Using WC in SIESTA 5.4.2, we will search for the biaxial strain in the (001) plane at which the volume per atom of K2S3 (Cmc2_1) comes to 27.2 Å³, allowing a deviation of 0.1 Å³. For this question, the allowed settings are -3, -1.5, 0, +1.5 and +3 %. A run at any other setting is not possible.

Starting at 0 %, the result is 26.2 Å³. So far the value is too low. Since stretching a crystal usually gives it more volume, the next setting should lie on the side this points to, so we try +3 %. It gives 27.3 Å³. Here the result matches the target of 27.2 Å³ within the tolerance, and the search ends.